Question: at which thickness of a film with (010) faces does the band gap of KCSN (Pbcm) reach 4.885 eV, within 0.010 eV? We answer this with r2SCAN calculations in VASP. The list of possible settings is fixed: 6.6, 9.9, 13.1 and 16.4 Å. Runs at other settings are not possible.

Run 1 is at 9.9 Å and gives 4.741 eV.

We are below the target. With one point the direction is unclear, so the next run is at 16.4 Å. It yields 4.631 eV.

The last change made things worse. We turn around and run 6.6 Å, which gives 4.888 eV.

This matches 4.885 eV within the tolerance. No further runs are needed.